Target: a minimum direct gap of 4.2 eV, within 0.1 eV. Candidates: 10 crystals that contain zinc. Each is calculated in turn with PBE+rVV10L in VASP 6.6.1. Each crystal structure was first relaxed with PBE. The present values were calculated afterwards. For each candidate, the mean atomic mass is already known. It is given below.

| candidate | structure | mean atomic mass (u) |
|---|---|---|
| ZnHgF4 | I4_1/amd | 57 |
| Zn6SeS5 | P3m1 | 53 |
| CaZnF4 | I4_1/amd | 30 |
| ZrZnCu2S4 | I-4 | 51 |
| ZnCdPt2F12 | P-1 | 50 |
| ZnAl2S4 | spinel | 35 |
| Zn2CdS3 | I-4m2 | 57 |
| ZnCdTe2 | R3m | 108 |
| ZnCd2Te3 | I-4m2 | 112 |
| MgZnF4 | I4_1/amd | 28 |

For crystals that contain zinc, earlier results link the mean atomic mass to the minimum direct gap. A higher mean atomic mass mostly means a smaller minimum direct gap. Candidates are chosen accordingly. The search starts with ZnCdTe2. The calculated minimum direct gap is 0.6 eV. The value lies below the target. So the next candidate should have a lower mean atomic mass. MgZnF4 is chosen, at 28 u. Its result is 4.2 eV. This crystal matches the target of 4.2 eV. The search is complete after two runs.